### Adjustment of pressure to reach a specified density for TiAl (WC type)

For TiAl (WC type), the pressure yielding a density of 4.083 g/cm³ to within 0.020 g/cm³ is sought. SevenNet-0 calculations with SevenNet are used for this purpose. Only the settings 0, 4, 8 and 12 GPa were accessible to the calculations.

At 0 GPa, a value of 3.713 g/cm³ is obtained.

Because pressure raises the density and the current value was too low, 8 GPa was chosen for the next run, giving 3.969 g/cm³.

Linear estimation based on the last two runs gives a setting of about 11.6 GPa. The run at 12 GPa, the closest available, results in 4.079 g/cm³.

This satisfies the target of 4.083 g/cm³: at 12 GPa, a value of 4.079 g/cm³ is obtained after three runs.